# Tuning the shear modulus of YGaN2 (P3m1) through the biaxial strain in the (0001) plane

We look for the biaxial strain in the (0001) plane that brings the shear modulus of YGaN2 (P3m1) to 33.3 GPa, with a tolerance of 0.4 GPa. The calculations use PBEsol as implemented in Quantum ESPRESSO. The choice is restricted to the settings -3, -2, -1 and 0 %, since runs are possible at these values only.

The first run, at 0 %, gives 37.2 GPa.

With the first run already at an end of the range and its value too high, there was just one direction left to go. Moving that way to -2 % gave 33.3 GPa.

This is close enough to the target of 33.3 GPa, within the tolerance, and the search ends after two runs.